Transverse strain of MnAlNi2 (Heusler) as a function of strain along [001] under uniaxial stress

Which strain along [001] under uniaxial stress gives MnAlNi2 (Heusler) a transverse strain of 1.1 %, to within 0.1 %? Calculations with SevenNet-0 in SevenNet are used to find out. Consider only -3, -1.5, +1.5 and +3 %, since runs at any other setting are not possible here.

Start with +1.5 %. The result is −0.7 %. With the value too low, the next setting is chosen on the side indicated by the fact that a crystal that is stretched in one direction usually shrinks across it. This is −3 %, and the result is 1.4 %. The target lies between the results at −3 % and +1.5 %. The next run is therefore at −1.5 %, between them. It gives 0.7 %. The search ends without a setting that meets the target 1.1 %. The results for the neighbouring settings −3 % and −1.5 % bracket it, yet both lie outside the tolerance. Setting −3 % comes closest, with 1.4 %. By linear interpolation, the target would be reached at about −2.4 %.